Search among 13 crystals of space group Cm for a mean nearest-neighbour distance of 2.06 Å (tolerance 0.03 Å). Each candidate run separately, PET-OMat-S+D3(BJ) in UPET.

Table of candidates with mean atomic mass, known in advance:

| candidate | mean atomic mass (u) |
|---|---|
| Zn2Hg3Te4Se | 132.19 |
| ZrHfSe2S2 | 81.96 |
| Zr3SnO8 | 43.36 |
| Al2Ga5InSb8 | 93.22 |
| Cd3PbSe4 | 107.54 |
| MgCdSn2O6 | 47.01 |
| In4BSb2P3 | 80.65 |
| Al3BN4 | 18.47 |
| BeCd5SeS5 | 67.53 |
| GaIn2Se3 | 89.38 |
| AsPTeSe2 | 78.29 |
| Ga5InSe4S2 | 70.29 |
| Zr2HfSe2S4 | 71.90 |

The choice of candidates relies on earlier results for crystals of space group Cm, in which a higher mean atomic mass has mostly come with a larger mean nearest-neighbour distance.

First candidate: In4BSb2P3. Mean nearest-neighbour distance: 2.39 Å. Above target, so lower mean atomic mass next: MgCdSn2O6, mean atomic mass 47.01 u, gives 2.04 Å. This is the crystal sought. Search closed.